I looked for the strain along [100] under uniaxial stress at which the band gap of SiPbCl6 (C2) comes to 4.61 eV, within 0.01 eV, using HSE06@PBE in GPAW. The structures used here were relaxed beforehand with PBE+D3(BJ). The setup allows runs at -2.4, -1.2, 0, +1.2 and +2.4 % and at no other settings.

I started at -2.4 %, which gives 4.52 eV.

With the first run at the limit of the range giving a value that was too low, every remaining setting lies on one side of it. Next in line was 0 %, which gave 4.57 eV.

A straight line through the last two runs reaches the target at about +1.9 %. The nearest available setting is +2.4 %, which gives 4.61 eV.

That is close enough to 4.61 eV, so no further runs are needed.

The table lists every run from the steps above, in order.

| strain (%) | band gap (eV) |
|---|---|
| -2.4 | 4.52 |
| 0 | 4.57 |
| 2.4 | 4.61 |